Calculations with PBEsol in VASP 6.6.1 are used to find the biaxial strain in its plane at which the mean nearest-neighbour distance of Hf3SnSe2S6 (single layer) is 2.567 Å, within 0.001 Å. Only the settings 0, +0.75, +1.5 and +3 % are accessible to the calculations.

The first run, at 0 %, gives 2.556 Å.

The current value is too low. It is known that stretching a crystal usually moves its atoms apart. The search therefore moves to +1.5 %, which yields 2.567 Å.

The result is within the tolerance, so the search is complete after two runs.